Finding the biaxial strain in the (10-10) plane at which GaCuO2 (R-3m) reaches a target mean nearest-neighbour distance

To find the biaxial strain in the (10-10) plane that gives GaCuO2 (R-3m) a mean nearest-neighbour distance of 1.8871 Å (within 0.0009 Å), I ran a series of PBEsol calculations in VASP. Of all the settings one might want, only -0.5, 0, +0.5 and +1 % can actually be computed.

A first run at 0 % comes out at 1.8820 Å. So far the result is too low, and because stretching a crystal usually moves its atoms apart, the search moves to +1 %. That run gives 1.8931 Å.

A straight line through the last two runs reaches the target at about +0.46 %. The nearest available setting is +0.5 %, which gives 1.8875 Å. That falls within the tolerance around the target, which ends the search.